### Searching crystals of space group P4/mmm for a target Fermi velocity

The question is which of 13 crystals of space group P4/mmm has a Fermi velocity of 1.88 ×10⁵ m/s. A tolerance of 0.30 ×10⁵ m/s is allowed. Each candidate is calculated one at a time with LDA in CP2K.

The mean atomic mass is known for all candidates. The table gives it.

| candidate | mean atomic mass (u) |
|---|---|
| TiAlCo2 | 48.18 |
| Al2SbP | 51.67 |
| AlCuO2 | 30.63 |
| MgHgTeSe | 107.87 |
| TiAl3 | 32.20 |
| ZrAlC2 | 35.56 |
| Al2Cu | 39.17 |
| ZrCrN2 | 42.81 |
| TiGa | 58.80 |
| HgSnTeSe | 131.47 |
| ZnCu | 64.46 |
| Ga2SbP | 73.05 |
| In2SbP | 95.59 |

The choice rests on earlier results for crystals of space group P4/mmm. There, a higher mean atomic mass mostly comes with a higher Fermi velocity. First candidate: In2SbP, with a Fermi velocity of 7.84 ×10⁵ m/s. The result lies above the target. So we move to a lower mean atomic mass. Al2Cu, with 39.17 u, gives 11.16 ×10⁵ m/s. Al2Cu did not behave as expected. Its value moved away from the target. The mean atomic mass alone does not decide the result. We continue. Since the value is too high, the next candidate should have a lower mean atomic mass. I take TiAl3 (32.20 u), which yields 3.90 ×10⁵ m/s. This is too high. So a crystal with a lower mean atomic mass comes next. That is AlCuO2, with a mean atomic mass of 30.63 u. It gives 1.90 ×10⁵ m/s. The result meets 1.88 ×10⁵ m/s. So this crystal is the answer.